## Matching a target transverse speed of sound among crystals of space group Pm-3n

The question was which of 8 crystals of space group Pm-3n had a transverse speed of sound of 2.675 km/s, within 0.010 km/s. The transverse speed of sound was calculated for one candidate at a time with PET-OMAD-S in UPET. Below, each candidate is listed with its mean nearest-neighbour distance, taken from earlier calculations.

```
candidate  mean nearest-neighbour distance (Å)
W3Si                                     2.523
Nb3Pt                                    2.642
Nb3Os                                    2.634
Nb3Rh                                    2.631
Al3Pt                                    2.543
Nb3Ir                                    2.633
Ta3Pt                                    2.641
V3Pt                                     2.446
```

For crystals of space group Pm-3n, earlier results indicated that the transverse speed of sound was mostly lower where the mean nearest-neighbour distance was larger. This rule guided the search.

1. For the first candidate, V3Pt, the result was 3.042 km/s.
2. Too high. The search moved to a larger mean nearest-neighbour distance and chose W3Si, at 2.523 Å, which gave 2.806 km/s.
3. Taking a linear estimate through the two latest results, the target corresponded to a mean nearest-neighbour distance of about 2.566 Å. Al3Pt came nearest with 2.543 Å and gave 2.675 km/s.

As this crystal met the target of 2.675 km/s, it was taken as the result of the search.